**Finding the biaxial strain in the (0001) plane at which SiGe (wurtzite) reaches a target band gap**

To find the biaxial strain in the (0001) plane that gives SiGe (wurtzite) a band gap of 0.443 eV (within 0.009 eV), I ran a series of PBE calculations in GPAW. For the structures themselves, a relaxation with r2SCAN was done first, and these calculations start from it. Of all the settings one might want, only -2.4, -1.6, -0.8 and 0 % can actually be computed.

Starting at 0 %, the calculation gives 0.546 eV. The first run used a setting at one end of the range, and its value came out too high. That leaves only the settings on one side, so the next run uses -1.6 %. It gives 0.443 eV. That counts as a match for the target, and the search is finished after two runs.